The maximum atomic spin moment of MnBi (NiAs type) is to be brought to 3.280 μB, within 0.010 μB, by varying the pressure. Each run is a PBEsol calculation in VASP. The accessible settings are limited to 0, 1.5, 3, 4.5 and 6 GPa.

The search starts at 0 GPa, which gives 3.398 μB.

An extreme setting was tried first, and its value is too high. The search therefore moves to the remaining side, starting with 3 GPa, which yields 3.286 μB. That is within the tolerance. The search stops here, after two runs.